**Target Debye temperature among crystals of space group Pmm2**

The 10 crystals of space group Pmm2 are searched for a Debye temperature of 236 K, within 9 K, by calculating one candidate at a time with MACE-MPA-0 in MACE 0.3.16. The mean nearest-neighbour distance of each candidate is known from earlier calculations:

| candidate | mean nearest-neighbour distance (Å) |
|---|---|
| BaHf2PbO6 | 2.2032 |
| Hf2SN | 2.4092 |
| CrFeNiPt | 2.5203 |
| Ni3Ag3Sn2 | 2.7545 |
| Pd2SiGe | 2.5294 |
| Cu12Sn3Sb | 2.6344 |
| Ca2ScTaO6 | 2.0354 |
| NbCrW2C4 | 2.1561 |
| InCuAg2 | 2.8697 |
| ZnFeCo2Ni4 | 2.4923 |

Among crystals of space group Pmm2, those with a larger mean nearest-neighbour distance have mostly had a lower Debye temperature in earlier results, and the choice of candidates follows this. For Ca2ScTaO6, the first candidate, the Debye temperature is 438 K. To bring the value down, Pd2SiGe with a larger mean nearest-neighbour distance (2.5294 Å) is calculated next: 297 K. The last two results, joined by a straight line, reach the target at a mean nearest-neighbour distance of about 2.7431 Å. Of the remaining crystals, Ni3Ag3Sn2 with 2.7545 Å is closest. It gives 235 K. The result is within the tolerance, and this crystal is the one sought.